The aim is to find which of 14 crystals that contain silicon has a minimum direct gap of 7.627 eV, within 0.300 eV. The minimum direct gap is calculated for one candidate at a time with HSE06@PBE in GPAW 26.7.0. Structural relaxation had been carried out beforehand with r2SCAN. For all candidates the mean atomic mass is known in advance. The values are:

```json
[
  {"candidate": "Si3CO8 (P3m1)", "mean atomic mass (u)": 18.7},
  {"candidate": "Lu2Si2O7 (C2/m)", "mean atomic mass (u)": 47.1},
  {"candidate": "Ca2Si (antifluorite)", "mean atomic mass (u)": 36.1},
  {"candidate": "SiGeSnS6 (Cc)", "mean atomic mass (u)": 45.8},
  {"candidate": "Si3SnO8 (Fmm2)", "mean atomic mass (u)": 27.6},
  {"candidate": "Si3Ge5 (Cm)", "mean atomic mass (u)": 55.9},
  {"candidate": "SiO2 (Cmcm)", "mean atomic mass (u)": 20.0},
  {"candidate": "Si2Ge3Sn (I-4m2)", "mean atomic mass (u)": 65.5},
  {"candidate": "BaSi6N8 (Imm2)", "mean atomic mass (u)": 27.9},
  {"candidate": "Ge2SiN4 (P2_1/m)", "mean atomic mass (u)": 32.8},
  {"candidate": "Si11GeN16 (P1)", "mean atomic mass (u)": 21.6},
  {"candidate": "Li2SiO3 (Cmc2_1)", "mean atomic mass (u)": 15.0},
  {"candidate": "ZrSi3O8 (P3)", "mean atomic mass (u)": 25.3},
  {"candidate": "Si2GeSnO8 (Imm2)", "mean atomic mass (u)": 31.3}
]
```

For crystals that contain silicon, earlier results indicate that the minimum direct gap is mostly smaller when the mean atomic mass is higher. This rule guided the next choice.

The first calculation is for SiGeSnS6 and gives 2.959 eV. Since the value is too low, the next candidate should have a lower mean atomic mass. Li2SiO3 (15.0 u) is chosen and gives 7.500 eV. This is the crystal being searched for, and the search ends after two runs.